Using VASP 6.6.1 and PBE, we look for the biaxial strain in the (10-10) plane at which the calculated density of Ni4Si3Ge (R3) equals 6.87 g/cm³, allowing a deviation of 0.01 g/cm³. Keep in mind that runs are available only at -2.25, -1.5, -0.75 and 0 %, so the answer has to be one of these values.

As a starting point we take 0 %, and the result is 6.79 g/cm³.

Our current result is too low, and we know that stretching a crystal usually lowers its density. This tells us which side of the range to search, and the next run, with -0.75 %, gives 6.83 g/cm³.

If we draw a straight line through the two most recent results, it meets the target near -1.50 %. We therefore run at -1.5 %, the closest setting we can use, and get 6.87 g/cm³.

This result is within the tolerance, which completes the search.